## Selecting from crystals that contain iodine by band gap

Among 11 crystals that contain iodine, one with a band gap of 3.817 eV, within 0.200 eV, is sought. Candidates are calculated one at a time with LDA (VWN) in FLEUR. These calculations use structures previously relaxed with PBE. Known values of mean atomic mass for the candidates:

| candidate | mean atomic mass (u) |
|---|---|
| BaSrI2F2 (Imma) | 86.12 |
| Cs2InAuI6 (P4/mmm) | 133.90 |
| BaIF (P4/nmm) | 94.41 |
| Rb2InAuI6 (P4/mmm) | 124.41 |
| Li3AuI4 (I4/mmm) | 90.67 |
| CsGeI2Br (Pmmm) | 107.85 |
| CsI (CsCl type) | 129.91 |
| SrMgI4 (R-3m) | 103.25 |
| KAgIBr (R3m) | 88.44 |
| Cs2InAgI6 (Fm-3m) | 124.99 |
| RbGeI3 (cubic perovskite) | 107.76 |

Earlier results for crystals that contain iodine show that those with a higher mean atomic mass mostly have lower values of band gap. This guides the choice.

First comes CsI, which gives 3.326 eV. That is too low, so a crystal with a lower mean atomic mass comes next: Rb2InAuI6, with 124.41 u. It gives 0.000 eV. Rb2InAuI6 does not follow the rule of thumb: its result is further from the target. Other factors besides the mean atomic mass play a part, and the search continues. A crystal with a lower mean atomic mass is required, as the last value is too low. BaSrI2F2, whose mean atomic mass is 86.12 u, yields 3.923 eV. This is the crystal that was looked for, and the search ends.